### Finding the strain along [100] under uniaxial stress that gives SrZr2PbO6 (I-42m) a target volume per atom

At which strain along [100] under uniaxial stress does the volume per atom of SrZr2PbO6 (I-42m) reach 13.91 Å³, within 0.01 Å³? Calculations with PBEsol in VASP answer this. Calculations are available only at the following settings: 0, +1, +2 and +3 %.

Starting at 0 %, the run gives 13.84 Å³.

The value so far is too low. Since stretching a crystal usually gives it more volume, the next run moves to +2 %, which gives 13.98 Å³.

The last two runs, joined by a straight line, point to about +1.0 %. The run at +1 %, the nearest setting, gives 13.91 Å³.

The search is complete, since the result now meets the target of 13.91 Å³ within the tolerance. It used three runs.

For reference, the runs are repeated below in the sequence in which they were performed.

```
strain (%),volume per atom (Å³)
0,13.84
2,13.98
1,13.91
```